Matching a chosen electron affinity within films that contain zinc

The question is which of 9 films that contain zinc has an electron affinity of 4.5 eV, to within 0.1 eV. The electron affinity is calculated for one candidate at a time with PBEsol+D3 in SIESTA 5.4.2. These runs used structures relaxed previously with PBE.

The table below gives the band gap of every candidate, taken from earlier calculations.

| candidate | crystal structure | film | band gap (eV) |
|---|---|---|---|
| Mg2ZnCdO4(11-20) | P3m1 | 5.1 Å | 1.6 |
| MgZn3Se2S2(11-20) | P3m1 | 6.0 Å | 2.7 |
| ZnCdO2(11-20) | R3m | 6.9 Å | 1.0 |
| MgZnO2(11-20) | R3m | 8.2 Å | 1.9 |
| ZnO(10-10) | wurtzite | 11.4 Å | 1.1 |
| Zn3CdO4(11-20) | P3m1 | 6.7 Å | 1.2 |
| ZnS(10-10) | P6_3mc | 13.3 Å | 2.0 |
| MgZn4SeS4(11-20) | R3m | 5.9 Å | 2.9 |
| Zn2CdO3(11-20) | P3m1 | 6.7 Å | 1.2 |

Previous results suggest that, for films that contain zinc, the electron affinity is mostly smaller where the band gap is larger. Candidates are picked with this in mind.

A first run on Mg2ZnCdO4(11-20) returns an electron affinity of 3.7 eV. The value falls short, so we pick ZnCdO2(11-20), with a smaller band gap of 1.0 eV. Result: 4.5 eV. That is the one. Two runs in all.